For Cd2SeS (P-4m2), runs with PBEsol in VASP 6.6.1 search for the biaxial strain in the (001) plane that brings the density to 5.22 g/cm³, within 0.01 g/cm³. At settings other than -3, -1.5, 0, +1.5 and +3 %, no runs can be done.

Starting at 0 % yields 5.27 g/cm³.

So far the result is too high. Because stretching a crystal usually lowers its density, the search turns to +1.5 %. The run there gives 5.23 g/cm³.

The target of 5.22 g/cm³ is met within the tolerance, and the search is complete after two runs.